### Progress report: searching crystals of space group P-4m2 for a given band gap

The task is to find, among 9 crystals of space group P-4m2, a crystal whose band gap is 2.30 eV to within 0.10 eV. Each candidate is calculated separately using the unnamed code with HSEsol. All structures were relaxed beforehand with PBEsol, and I kept them fixed for the calculations reported here.

Here is the mean atomic mass of every candidate, known in advance.

| candidate | mean atomic mass (u) |
|---|---|
| Cu2BrCl | 61 |
| MgZnO2 | 30 |
| HfTiO4 | 48 |
| TaBiO4 | 76 |
| Gd2O3 | 72 |
| CdZnS2 | 60 |
| NbBiO4 | 61 |
| Hf4SiGeSn2O16 | 55 |
| BiSbO4 | 66 |

To choose the next candidate, I relied on earlier results for crystals of space group P-4m2: in these, a higher mean atomic mass mostly comes with a smaller band gap.

Starting with CdZnS2, I get 2.47 eV for the band gap.

Since the result is too high, I moved to Cu2BrCl, whose mean atomic mass is higher at 61 u. The result is 2.21 eV.

This crystal meets the target of 2.30 eV, and I stopped the search here.